# EuScAl8 (C2/m): finding the strain along [010] under uniaxial stress that gives the wanted volume per atom

Our target is a volume per atom of 18.902 Å³ for EuScAl8 (C2/m), within 0.004 Å³. We vary the strain along [010] under uniaxial stress and calculate each setting with LDA in VASP 6.6.1. At present the workflow accepts just the settings -2.25, -1.5, -0.75 and 0 %.

Our first run uses 0 % and returns 18.929 Å³.

The current value is too high, and stretching a crystal usually gives it more volume. The next run therefore uses -0.75 % and returns 18.900 Å³.

That meets the tolerance, and the search for 18.902 Å³ ends here.

By interpolation, the setting for exactly 18.902 Å³ is about -0.698 %.